The task was to set the shear strain between [0001] and [11-20] so that MoC (WC type) had a Fermi velocity of 5.804 ×10⁵ m/s, within 0.006 ×10⁵ m/s. Calculations with r2SCAN+rVV10 in VASP answered it. Runs were possible only at 0, +1.8, +3.6 and +5.4 %.

We started at 0 %. The result was 5.824 ×10⁵ m/s. The first run had used the setting at one end of the range. Its result was too high. Only settings on one side were left. The next was +3.6 %. It gave 5.786 ×10⁵ m/s.

We drew a straight line through the last two results. It hit the target near +1.9 %. We ran the closest setting, +1.8 %, and got 5.815 ×10⁵ m/s. No setting met the tolerance. The target of 5.804 ×10⁵ m/s lay between the results of two neighbouring settings, +1.8 % and +3.6 %. Of the two, +1.8 % came closer, with 5.815 ×10⁵ m/s. Joining the two results by a straight line gave about +2.5 % for the target.